Calculations with PET-OMAD-S in UPET 0.3.1 are made for one candidate at a time, to find which of 12 crystals that contain carbon has a maximum zone-centre phonon frequency without LO shift of 890.4 cm⁻¹ within 10.0 cm⁻¹. The table below lists the mean nearest-neighbour distance of the candidates as known from earlier calculations.

| candidate | mean nearest-neighbour distance (Å) |
|---|---|
| SrCN2 (R-3m) | 1.578 |
| NbWSi2C4 (P3m1) | 1.938 |
| Nb6WP5C2 (P3m1) | 2.402 |
| Si7C (P3m1) | 2.177 |
| Ti4Ta3VC8 (C2/m) | 2.148 |
| Ti6C5 (C2/m) | 2.067 |
| NbWC (P3m1) | 2.136 |
| Si4GeC5 (P3m1) | 1.894 |
| CdNi3C (Pm-3m) | 2.061 |
| HfVCN (R3m) | 2.135 |
| V6BC3 (Amm2) | 2.018 |
| TiMoCN (R3m) | 2.107 |

Earlier results for crystals that contain carbon show that a larger mean nearest-neighbour distance mostly goes with a lower maximum zone-centre phonon frequency without LO shift. This is used to guide the choice.

The search starts with CdNi3C, giving 559.3 cm⁻¹.

The result falls short of the target, and a candidate with a smaller mean nearest-neighbour distance is therefore chosen, namely NbWSi2C4 (1.938 Å). It yields 776.0 cm⁻¹.

From a linear estimate through the last two results, the target corresponds to a mean nearest-neighbour distance of about 1.873 Å. The closest remaining candidate is Si4GeC5, with 1.894 Å, which yields 893.1 cm⁻¹.

The target value of 890.4 cm⁻¹ is reached with this crystal, after three runs in total.